The question is at which biaxial strain in the (001) plane the density of Cu2AgPd3Sn2 (Pm) comes to 9.90 g/cm³, within 0.01 g/cm³. It was answered by calculations with PBE using VASP. No settings other than -0.8, 0, +0.8 and +1.6 % can be used in the calculations.

The first run, at 0 %, gave 10.04 g/cm³. The result up to this point was too high. This, together with the fact that stretching a crystal usually lowers its density, led to +0.8 % being calculated next, and 9.98 g/cm³ was obtained. By a linear estimate, the target is reached at about +1.87 %. The run at the nearest setting, +1.6 %, yielded 9.90 g/cm³. This lies within the tolerance, and the search was ended after three runs.